The maximum zone-centre phonon frequency without LO shift of Al5As3P2 (R3m) as a function of biaxial strain in the (0001) plane, and where it meets the target

The question is at which biaxial strain in the (0001) plane the maximum zone-centre phonon frequency without LO shift of Al5As3P2 (R3m) reaches 437.5 cm⁻¹, to within 0.4 cm⁻¹. We answer it by calculation with PBE in VASP 6.6.1. The calculations are limited to a fixed set of settings, namely -1, -0.5, 0, +0.5 and +1 %, and no values in between are available.

Starting at 0 %, we find 441.2 cm⁻¹. We are too high, but one run does not show which direction lowers the value. A second run at -0.5 % gives 443.4 cm⁻¹.

The straight line through the two most recent results crosses the target close to +0.84 %. So we run at +1 %, the nearest setting, and get 437.4 cm⁻¹. This is within the tolerance, and the search is complete after three runs.